## Selection of a crystal from crystals of space group Pm-3m by its maximum zone-centre phonon frequency without LO shift

The question is which of 11 crystals of space group Pm-3m has a maximum zone-centre phonon frequency without LO shift of 668.0 cm⁻¹, within 20.0 cm⁻¹. The maximum zone-centre phonon frequency without LO shift is calculated for one candidate at a time with r2SCAN in VASP. Earlier calculations provide volume per atom for all candidates, as summarised below.

```
candidate	volume per atom (Å³)
Ag4Br3Cl	23.49
Ca3PN	20.91
AlNi3C	10.46
Mn3RhN	10.34
Cr3GaN	11.00
Ti3AlC	14.51
TaV3C4	9.62
CaCd3O4	13.32
Sr3SnO	27.36
Li3BrO	12.38
Li3ClO	11.45
```

Previous results on crystals of space group Pm-3m were used as a guide. For these, a larger volume per atom has mostly been accompanied by a lower maximum zone-centre phonon frequency without LO shift.

The first candidate is Ag4Br3Cl, for which a maximum zone-centre phonon frequency without LO shift of 141.7 cm⁻¹ is obtained.

Too low a value is obtained, so the search moves to a smaller volume per atom. TaV3C4, at 9.62 Å³, gives 745.8 cm⁻¹.

Taking the last two results as a straight line, the target corresponds to a volume per atom of roughly 11.41 Å³. Li3ClO (11.45 Å³) is the nearest remaining candidate, and 578.9 cm⁻¹ is obtained for it.

From a straight line through the two most recent results, a volume per atom of about 10.47 Å³ is expected to meet the target. AlNi3C, with 10.46 Å³, is nearest among those left and yields 659.0 cm⁻¹.

With the target of 668.0 cm⁻¹ matched within tolerance, the search ends at this crystal after four runs.